# Searching among crystals of space group P3m1 for a wanted volume per atom

Here we search 10 crystals of space group P3m1 for one with a volume per atom of 10.5 Å³, with a tolerance of 0.8 Å³. Each step is a PBEsol calculation in the unnamed code for a single candidate.

Here is the mean atomic mass of each candidate, known before the search begins.

\begin{tabular}{lr}
\hline
candidate & mean atomic mass (u) \\
\hline
Al2In4Sb5P & 96 \\
Ba2Sr3Ta2Nb2O15 & 55 \\
AlIn5As2P4 & 73 \\
NaLiO2 & 15 \\
AlIn5Sb6 & 111 \\
MgZnHgTe3 & 112 \\
Zr2MoC2N & 53 \\
MoSi3C4 & 29 \\
AlGa5SbAs5 & 73 \\
CuAgRh & 91 \\
\hline
\end{tabular}

A useful pattern from earlier results: among crystals of space group P3m1, a higher mean atomic mass mostly comes with a larger volume per atom. We will use this as a guide.

The first candidate is Ba2Sr3Ta2Nb2O15, and its volume per atom comes out as 13.5 Å³.

We are above the target, so we go to Zr2MoC2N, whose mean atomic mass of 53 u is lower. This gives 11.6 Å³.

Too high. The next candidate should have a lower mean atomic mass, so we take MoSi3C4, at 29 u, and get 10.9 Å³.

This is within the tolerance of the target, so this crystal is the one we were looking for.